Candidates from crystals that contain arsenic with a required transverse speed of sound

The question here is which of 9 crystals that contain arsenic has a transverse speed of sound of 1.726 km/s, within 0.060 km/s. The transverse speed of sound is calculated one candidate at a time with PBE+D3(BJ) in SIESTA 5.4.2. The following table lists the mean nearest-neighbour distance of each candidate, taken from earlier calculations.

| candidate | structure | mean nearest-neighbour distance (Å) |
|---|---|---|
| Mg2AsCl | R3m | 2.553 |
| Ga4AsP3 | P-43m | 2.390 |
| GaInAsN | I2_12_12_1 | 2.206 |
| RbLuAsI | R3m | 3.035 |
| Al2AsP | R3m | 2.396 |
| KSr2AsBr2 | P-6m2 | 3.178 |
| Ga4As3P | P-43m | 2.425 |
| AlAs | zinc blende | 2.470 |
| Al4SbAs3 | P-43m | 2.506 |

For crystals that contain arsenic, previous results indicate that the transverse speed of sound is mostly lower where the mean nearest-neighbour distance is larger. This trend is used to choose candidates.

For Mg2AsCl, the first crystal calculated, the result is 1.841 km/s. Since the value is too high, the next candidate is RbLuAsI, with a larger mean nearest-neighbour distance of 3.035 Å. Its result is 1.761 km/s. Since this is within the tolerance of the target, no further crystals need to be examined.